Setting pressure to obtain a target lattice parameter a for KLaHfTiO6 (F-43m)

Runs with PBEsol in VASP were made to find the pressure at which KLaHfTiO6 (F-43m) had a lattice parameter a of 7.93 Å, within 0.01 Å. Runs were possible only at the following settings: 0, 2, 4, 6 and 8 GPa.

Starting at 0 GPa, the calculated value was 7.97 Å. At this point the result was too high. It is known that pressure usually shortens the lattice parameters. The search therefore moved to 4 GPa, which gave 7.91 Å. A linear estimate from the last two runs put the target at about 2.7 GPa, so the next run was made at the nearest available setting, 2 GPa. It gave 7.94 Å. This was within the tolerance of the target, and the search ended after three runs.